Calculations with GLLB-SC, run in GPAW, can tell us at which biaxial strain in the (010) plane the effective electron mass of LiAgP2S6 (C2) comes to 2.119 mₑ, within a tolerance of 0.010 mₑ. The atomic positions and cell shapes come from an earlier relaxation with PBEsol, a different method from the one used for the values themselves. It helps to keep in mind that the calculations cover just -1.5, -1, -0.5 and 0 %, and nothing beyond these settings.

At 0 %, the starting point, the result is 1.831 mₑ. The first run already used a setting at one end of the available range, and its result came out too low. That leaves only settings on one side to try, so the next run uses -0.5 %. It gives 1.919 mₑ. If the result changed in a straight line, the target would lie at about -1.64 %. The run at -1.5 %, the nearest available setting, gives 2.117 mₑ. That result lies within the tolerance, and the search ends here, after three runs.

For reference, all the runs mentioned so far are collected here in the order they were made.

| strain (%) | electron mass (mₑ) |
|---|---|
| 0 | 1.831 |
| -0.5 | 1.919 |
| -1.5 | 2.117 |